# Finding the pressure that gives Cu3AsSe4 (I-42m) a chosen lattice parameter a

I tried to determine the pressure at which Cu3AsSe4 (I-42m) reaches a lattice parameter a of 5.486 Å, allowing a deviation of 0.006 Å. All runs were done with LDA in SIESTA. I could only run the calculations at 0, 1.5, 3 and 6 GPa.

I began with a run at 0 GPa, which gave 5.552 Å.

The value so far was too high. Since pressure usually shortens the lattice parameters, I moved to 3 GPa, which gave 5.489 Å.

The result is within the tolerance, which ended the search after two runs.